Search over share of Te replaced by Se for Bi3SbTe4S2 (Cm). Target lattice parameter c: 7.065 Å within 0.010 Å. Each run is an r2SCAN+D3(BJ) calculation in VASP 6.6.1. Calculations can be done for 0, 25, 50, 75 and 100 % and for no other settings.

First setting 75 %. The value comes out as 7.129 Å. This is too high. One run does not show which way to go, so a second run is made at 25 %. It gives 7.286 Å.

A straight line through the last two runs reaches the target at about 95 %. The nearest available setting is 100 %. It gives 7.063 Å. The target was 7.065 Å. This result is within the tolerance. No further runs are needed.